Among 8 films that contain antimony, I looked for one with an electron affinity of 3.944 eV, give or take 0.010 eV. Each candidate was calculated separately with PBE in VASP 6.6.1.

These are the band gap values from earlier calculations, one per candidate:

```
candidate           crystal structure   film  band gap (eV)
In5Sb3As2(100)                  I-4m2  9.2 Å          0.564
BaSb2O6(11-20)                  P-31m  5.4 Å          2.429
Al2Ga2InSb5(11-20)                R3m  8.9 Å          0.750
AlGaInBSb4(010)                    Cm  4.3 Å          1.097
B3SbP2(11-20)                    P3m1  6.8 Å          0.257
TlSbTe2(11-20)                   R-3m  9.0 Å          0.900
InSb(110)                 zinc blende  4.7 Å          1.029
In3SbAs2(100)                    Imm2  8.9 Å          0.752
```

Earlier results for films that contain antimony show that a larger band gap mostly goes with a smaller electron affinity, so that's a useful guide for picking the next candidate.

First up: InSb(110), with an electron affinity of 3.774 eV. Too low. Moving to a smaller band gap, the next candidate is Al2Ga2InSb5(11-20) (0.750 eV), which gives 3.937 eV. It's within the tolerance, so this is the one. Total: two runs.